The question here is at which number of layers the band gap of SnS2 (CdI2 type) reaches 1.33 eV, within 0.01 eV. We answer it with LDA calculations in FLEUR. The structures used here come from an earlier relaxation with PBE+D3(BJ). The available settings are limited to 1, 2, 3 and 4 layers.

The first run, at 1 layer, gives 1.39 eV. The first run already used a setting at one end of the range, and its result came out too high. That leaves only the settings on one side, so the next run uses 3 layers, which gives 1.30 eV. The target lies between the results at 1 layer and 3 layers, so we try 2 layers, which lies between them. It gives 1.33 eV. That is within the tolerance, so the search ends here.